Screening films with (11-20) faces for a target surface energy

To find a surface energy of 1.0 J/m² within 0.1 J/m² among 10 films with (11-20) faces, candidates are calculated one at a time with PBEsol in VASP.

The mean nearest-neighbour distance of each candidate, known from earlier calculations, is listed below.

| candidate | crystal structure | film | mean nearest-neighbour distance (Å) |
|---|---|---|---|
| Mg2ZnCdS4(11-20) | R-3m | 5.5 Å | 2.502 |
| MgZr(11-20) | R-3m | 10.6 Å | 2.959 |
| ScTlSe2(11-20) | R-3m | 7.8 Å | 2.713 |
| SrBi2O6(11-20) | P-31m | 8.4 Å | 2.112 |
| ZnHg4Te5(11-20) | R3m | 6.8 Å | 2.721 |
| GdY2N3(11-20) | P-3m1 | 6.9 Å | 2.221 |
| AlGaO3(11-20) | R3m | 7.7 Å | 1.837 |
| Nb2C(11-20) | CdI2 type | 6.2 Å | 2.098 |
| GaP(11-20) | wurtzite | 3.8 Å | 2.281 |
| Zn2SeS(11-20) | R3m | 3.9 Å | 2.278 |

Among films with (11-20) faces, a larger mean nearest-neighbour distance has mostly gone with a lower surface energy in earlier results. The choice is guided by this.

GdY2N3(11-20) comes first and gives 2.1 J/m². Since the result is too high, we turn to a larger mean nearest-neighbour distance and take ScTlSe2(11-20) (2.713 Å). It gives 0.5 J/m². The straight line through the last two results reaches the target near a mean nearest-neighbour distance of 2.559 Å. The nearest candidate left is Mg2ZnCdS4(11-20) (2.502 Å), with 1.0 J/m². This result is within tolerance of the target, so this is the crystal sought.